The question addressed here is which of 11 crystals that contain calcium has a formation energy of −1.68 eV/atom, within 0.08 eV/atom. The formation energy is calculated with HSE06 in VASP, one candidate at a time.

The table below gives, for each candidate, the volume per atom from earlier calculations.

| candidate | structure | volume per atom (Å³) |
|---|---|---|
| CaAlAsO | P6_3mc | 18.669 |
| Ca7MgC16 | Fmmm | 16.751 |
| Ca2AuAs | Heusler | 23.980 |
| Ca8Bi3SbO2 | Amm2 | 26.437 |
| Ca2MgAsN | P4/mmm | 19.195 |
| CaHfN2 | R-3m | 12.902 |
| CaGe2O5 | C2/c | 11.449 |
| SrCaO2 | R-3m | 15.528 |
| CaMgPb2P4 | I-4 | 28.428 |
| Ca3SiO | Imma | 20.912 |
| Ba2Ca2BiPS | I4mm | 33.716 |

Within crystals that contain calcium, earlier results show a higher formation energy mostly accompanying a larger volume per atom, which guides the selection. Starting with CaMgPb2P4, the calculation gives a formation energy of −0.21 eV/atom. As the value exceeds the target, the next candidate is chosen with a smaller volume per atom. This is Ca7MgC16 (16.751 Å³), which yields 0.04 eV/atom. For Ca7MgC16, the result deviates further from the target, which the rule of thumb does not predict. Factors other than the volume per atom evidently contribute, and the search continues. With the value too high, CaGe2O5 is chosen next for its smaller volume per atom of 11.449 Å³. Its result is −2.20 eV/atom. A straight line through the last two results puts the target at a volume per atom of about 12.680 Å³. CaHfN2 comes nearest among those left, at 12.902 Å³. It gives −1.72 eV/atom. Having reached the target after four runs, the search ends with this crystal.